The question in this section is which of 12 crystals of space group C2/m that contain sulfur has a density of 5.77 g/cm³, to within 0.10 g/cm³. The density was calculated one candidate at a time with PET-MAD-S 1.6 in UPET. The table below gives the mean atomic mass of every candidate, which was known beforehand.

| candidate | mean atomic mass (u) |
|---|---|
| CdBiS2Br | 93.1 |
| SbAsTe2S | 96.8 |
| Ni3S4 | 43.5 |
| KAu3S2 | 115.7 |
| ZrHf2SnS8 | 68.6 |
| Pb7Se5S2 | 136.4 |
| AlGaS3 | 38.6 |
| Ga6SbPS4 | 58.3 |
| Pb2BiPS6 | 84.7 |
| AlWS4 | 56.5 |
| Na2AgBi3S6 | 81.1 |
| Sr3Nb2S7 | 56.1 |

Previous results indicate that, for crystals of space group C2/m that contain sulfur, those with a higher mean atomic mass tend to have a higher density as well. I used this to select the candidates. First, Pb7Se5S2 was calculated, and the result is 7.88 g/cm³. The value is above the target, so the next candidate has a lower mean atomic mass. This is Pb2BiPS6 (84.7 u), which gives 6.02 g/cm³. A linear estimate based on the last two results suggests a mean atomic mass of about 77.8 u. Of the remaining crystals, Na2AgBi3S6 (81.1 u) lies nearest to this, and its result is 5.75 g/cm³. With 5.75 g/cm³, Na2AgBi3S6 is close enough to 5.77 g/cm³, and the search finished after three runs.